Suppose we need the maximum zone-centre phonon frequency without LO shift of GaIn3P4 (Amm2) to be 315.6 cm⁻¹, to within 0.4 cm⁻¹. At which biaxial strain in the (001) plane does that happen? Calculations with PET-OMat-S in UPET 0.3.1 can tell us. Keep in mind that runs can only be done at the following settings: 0, +0.75, +1.5 and +2.25 %.

As a first run, we take 0 %. This gives 324.0 cm⁻¹. With the first run at the end of the range and its value too high, the settings on one side are all that is left. The run with +0.75 % gives 320.8 cm⁻¹.

From the last two runs, a linear estimate puts the target at roughly +1.97 %. We take +2.25 %, the nearest available setting, and obtain 315.4 cm⁻¹. This result is close enough to the target of 315.6 cm⁻¹, and the search stops here after three runs.